## Search for a target band gap among crystals that contain lithium

Among 12 crystals that contain lithium, one with a band gap of 1.967 eV within 0.090 eV is sought. Each candidate is calculated separately using PBE in CP2K 2026.2.

The following table gives the formation energy of every candidate. These values come from earlier calculations.

| candidate | structure | formation energy (eV/atom) |
|---|---|---|
| LiAg2AsO4 | I-42m | -0.9164 |
| Li3Zn | I4/mmm | -0.1091 |
| Li6Hf2S7 | C2/c | -1.5002 |
| Li8IrO6 | P6_3cm | -1.5694 |
| NaLiNb2O6 | R32 | -2.4773 |
| LiVS3 | R3c | -0.7640 |
| LiTa2AgO6 | R32 | -2.4080 |
| CaLiP | P-62m | -1.0631 |
| LiTaO3 | Amm2 | -2.7069 |
| Li2ZrMoO4 | P-6m2 | -2.1141 |
| Li4ZrPbO6 | C2 | -2.0732 |
| NaLiSi2 | Imm2 | 0.2661 |

Among crystals that contain lithium, a higher formation energy has mostly gone together with a smaller band gap in earlier results, and the choice was made accordingly.

1. Starting with LiAg2AsO4, the calculated band gap is 0.000 eV.
2. The value is under the target. Next is LiTaO3, whose formation energy is lower, at -2.7069 eV/atom. The result is 2.813 eV.
3. From the last two results, a linear estimate gives roughly -2.1684 eV/atom for the formation energy. The candidate left that comes nearest is Li2ZrMoO4 (-2.1141 eV/atom). It gives 0.000 eV.
4. A straight line through the last two results puts the target at a formation energy of about -2.5286 eV/atom. Of the candidates left, NaLiNb2O6 comes nearest, with -2.4773 eV/atom, and it gives 2.209 eV.
5. A straight line through the last two results puts the target at a formation energy of about -2.4375 eV/atom. Of the crystals left, LiTa2AgO6 comes nearest, at -2.4080 eV/atom, and gives 2.015 eV.

The result matches the target of 1.967 eV, so this is the crystal sought. The search took five runs.